## On the dependence of the minimum direct gap of Si3N4 (Fd-3m) on shear strain between [001] and [110]

The aim is to find, by calculation with PBE in VASP, the shear strain between [001] and [110] for which the minimum direct gap of Si3N4 (Fd-3m) equals 2.9 eV within 0.1 eV. Calculations are available at 0, +1.8, +3.6 and +5.4 % and at no other settings.

The first run, at 0 %, gives 3.4 eV. Too high a value from the first run, made at the end of the available range, leaves only one direction open. The next run therefore uses +3.6 % and gives 2.9 eV. This lies within the tolerance of the target, and the search ends after two runs.